A target mean nearest-neighbour distance of 2.5765 Å for TaSi2 (P6_422), within 0.0004 Å, is approached by varying the thickness of a film with (0001) faces, with each run computed using PBEsol in VASP 6.6.1. No settings other than 6.6, 8.7, 10.9 and 13.1 Å were available for the calculations.

The first run, at 8.7 Å, gives 2.5772 Å. A value above the target is obtained, so a second point is required to establish the trend. At 6.6 Å, 2.5871 Å results.

The last step went in the wrong direction, so 13.1 Å, on the other side, is tried next, giving 2.5736 Å. As the target falls between the values obtained at 8.7 Å and 13.1 Å, the setting 10.9 Å is examined, giving 2.5763 Å. With this value, the target of 2.5765 Å is reached within the tolerance after four runs, and the search was stopped.